**Searching crystals of four elements for a chosen density**

We search 11 crystals of four elements for one with a density of 5.285 g/cm³, within 0.100 g/cm³. One candidate at a time is calculated with MACE-MPA-0+D3(BJ) in MACE 0.3.16.

We already know the mean atomic mass of each candidate. These values are listed here.

```json
[
  {"candidate": "NaLaZr2O6", "structure": "P4/mmm", "mean atomic mass (u)": 44.03},
  {"candidate": "Cs2BaPbI6", "structure": "P4/mmm", "mean atomic mass (u)": 137.18},
  {"candidate": "MgCd2SnO4", "structure": "Pmm2", "mean atomic mass (u)": 53.98},
  {"candidate": "BaHfSb2O8", "structure": "P-3m1", "mean atomic mass (u)": 57.28},
  {"candidate": "Na4TeSeO6", "structure": "P3", "mean atomic mass (u)": 32.88},
  {"candidate": "AlB3PN3", "structure": "Cm", "mean atomic mass (u)": 16.55},
  {"candidate": "BiSb3Te5Se", "structure": "R3m", "mean atomic mass (u)": 129.12},
  {"candidate": "Al2GaInN4", "structure": "P-42m", "mean atomic mass (u)": 36.82},
  {"candidate": "InSb3Te5Se", "structure": "Cm", "mean atomic mass (u)": 119.71},
  {"candidate": "Ti2SnPbO6", "structure": "I4mm", "mean atomic mass (u)": 51.76},
  {"candidate": "La2ZrZnO6", "structure": "Fm-3m", "mean atomic mass (u)": 53.04}
]
```

The choice is guided by earlier results for crystals of four elements. In these, the crystals with a higher mean atomic mass mostly also have a higher density.

Candidate 1 is BiSb3Te5Se, with a calculated density of 6.871 g/cm³. The value exceeds the target, so a crystal with a lower mean atomic mass comes next. For BaHfSb2O8, with 57.28 u, the result is 5.302 g/cm³. The result lies within the tolerance around the target, which makes this crystal the answer to the search.